This search looks for the biaxial strain in the (100) plane at which the density of FeCoPt (C2/m) equals 13.15 g/cm³, with a tolerance of 0.02 g/cm³. The calculations are done with PBEsol in GPAW. No setting other than 0, +1, +2 and +3 % is available for a run.

The search begins at +2 %, which gives 13.31 g/cm³.

It is established that stretching a crystal usually lowers its density. With the value so far too high, the search continues at +3 %. The result is 13.14 g/cm³.

This meets the tolerance. The search is complete.